Among 8 crystals that contain bismuth, one with an elastic constant C44 of 77.5 GPa, within 1.0 GPa, was to be found. Candidates were calculated one at a time with HSE06 in VASP.

The volume per atom of each candidate is known from earlier calculations and is listed below.

```
candidate              volume per atom (Å³)
GaWBiO6 (P312)                         12.7
NbRuBi (half-Heusler)                  20.2
NaBeBi (P6_3/mmc)                      24.7
GaBiTeO6 (P312)                        12.8
YBiO3 (P-3m1)                          14.3
GaBiSO6 (P312)                         11.2
GaBiSeO6 (P312)                        12.0
Bi2O3 (P-3m1)                          15.2
```

For crystals that contain bismuth, a larger volume per atom has been found in earlier results to go mostly with a lower elastic constant C44. The choice was guided by this. For NaBeBi, the first candidate, the elastic constant C44 came out as 10.8 GPa. Too low a result was obtained, and the next candidate, GaBiSO6, was picked for its smaller volume per atom of 11.2 Å³. Its result is 80.4 GPa. By a linear estimate through the last two results, the target lies at a volume per atom of about 11.8 Å³. Among the remaining candidates, GaBiSeO6 is closest, at 12.0 Å³, and gave 77.7 GPa. This lies within the tolerance, and the search was stopped after three runs, with this crystal as the result.